Among 11 crystals of space group Cmmm that contain silver, a crystal is sought whose formation energy equals 0.2547 eV/atom to within 0.0300 eV/atom. Candidates are calculated one after the other with MACE-MPA-0 in MACE 0.3.16.

Values of the mean nearest-neighbour distance, known from earlier calculations, are tabulated below for all candidates.

| candidate | mean nearest-neighbour distance (Å) |
|---|---|
| Na6AgAuO4 | 2.18 |
| Al8Ni6CuAg | 2.51 |
| AgIr3 | 2.73 |
| Zr2Ag | 3.02 |
| CoCu2Ag | 2.65 |
| AgRu3 | 2.72 |
| AgW3 | 2.73 |
| Ni3Ag | 2.61 |
| In3Ni2Ag | 2.69 |
| TaAg | 2.75 |
| Zn4Ni3Ag | 2.55 |

In earlier results for crystals of space group Cmmm that contain silver, the mean nearest-neighbour distance and the formation energy mostly rise together: a larger mean nearest-neighbour distance goes with a higher formation energy. This is used to select candidates.

1. The first crystal calculated is AgRu3, with the result 0.5345 eV/atom.
2. Since the value is too high, a candidate with a smaller mean nearest-neighbour distance follows, namely Ni3Ag with 2.61 Å. The calculation gives 0.2521 eV/atom.

This crystal is the one looked for, and no further candidates need to be examined.